# Adjustment of the electronic permittivity of SiP2O7 (P6_3/m) by variation of the biaxial strain in the (0001) plane

For SiP2O7 (P6_3/m), the biaxial strain in the (0001) plane is to be found at which the electronic permittivity comes to 2.594, with a tolerance of 0.004. The runs are done with PBEsol in VASP. The runs are restricted to -2, -1, 0, +1 and +2 %.

The search is started at -1 %, where 2.658 results. This lies above the target. To see which way to go, a second run is made at +1 %, which gives 2.613.

The linear estimate from the last two runs is about +1.8 %. At +2 %, the closest setting available, 2.592 is obtained. This result is accepted, as it falls within the tolerance of the target. The search required three runs.

For reference, all runs are collected below in the order in which they were made.

| strain (%) | electronic relative permittivity |
|---|---|
| -1 | 2.658 |
| 1 | 2.613 |
| 2 | 2.592 |